# Matching a target formation energy within crystals of space group Pm

Target: a formation energy of -0.2732 eV/atom, within 0.0300 eV/atom. Candidates: 11 crystals of space group Pm. I calculate them one by one with PBE+D3(BJ), in VASP.

Earlier calculations give the mean nearest-neighbour distance of each candidate:

```
candidate,mean nearest-neighbour distance (Å)
Sb2Te2Se,2.94
HfPtSe2S2,2.48
In2Sb2Te5Se,2.92
Ti3WSe5S3,2.46
Ta2Mo2Se3S5,2.45
ReWTeSeS2,2.47
TiWMo2Te8,2.73
Nb2Mo2Te3Se2S3,2.51
NbMoS4,2.42
NbSnSeS3,2.51
GaGeSnSb3Te8,2.92
```

I rely on a trend seen in earlier results for crystals of space group Pm: a larger mean nearest-neighbour distance usually means a higher formation energy.

I begin with ReWTeSeS2 and get a formation energy of -0.3959 eV/atom. Below target. The next choice is Nb2Mo2Te3Se2S3, with a larger mean nearest-neighbour distance of 2.51 Å, giving -0.7392 eV/atom. The result for Nb2Mo2Te3Se2S3 moved away from the target, against the rule of thumb. So the mean nearest-neighbour distance is not all that counts. I continue. To bring the value up, I picked In2Sb2Te5Se, with a larger mean nearest-neighbour distance (2.92 Å), and got -0.2211 eV/atom. The result is above the target, so the next pick has a smaller mean nearest-neighbour distance. That is TiWMo2Te8, with 2.73 Å, and it gives -0.2847 eV/atom. That matches -0.2732 eV/atom, so the search ends here.